The search covers 11 crystals that contain zinc and stops at one whose band gap is 2.954 eV, within 0.100 eV. Calculations use mBJ in VASP 6.6.1, one candidate per run. A prior relaxation with PBE provided the crystal structures for these calculations.

Already known for every candidate is the mean atomic mass, listed here:

| candidate | mean atomic mass (u) |
|---|---|
| MgZnSiGeO6 (R3) | 28.6 |
| Zn2SeS (P6_3mc) | 60.4 |
| ZnBeTeSe (P3m1) | 70.2 |
| Zn7Te2Se2S3 (Imm2) | 69.1 |
| InGaZnO4 (R3m) | 44.8 |
| Zn4CdO5 (Cm) | 45.4 |
| Mg5ZnO6 (C2/m) | 23.6 |
| Zn4Se3S (Cm) | 66.3 |
| ZnSiO3 (C2/m) | 28.3 |
| ZnHgSe2 (P3m1) | 106.0 |
| CaZnCd2O4 (Pm) | 49.3 |

Earlier results for crystals that contain zinc show that those with a higher mean atomic mass mostly have a smaller band gap. The search uses this to choose the next candidate.

Calculation of MgZnSiGeO6 comes first and gives 5.247 eV. Too high. The next candidate, Zn7Te2Se2S3, has a higher mean atomic mass of 69.1 u and gives 2.223 eV. Linear estimate from the last two results: a mean atomic mass of about 59.3 u. Nearest candidate left: Zn2SeS, with 60.4 u, giving 2.906 eV. This crystal is the one that was looked for, and the search ends after three runs.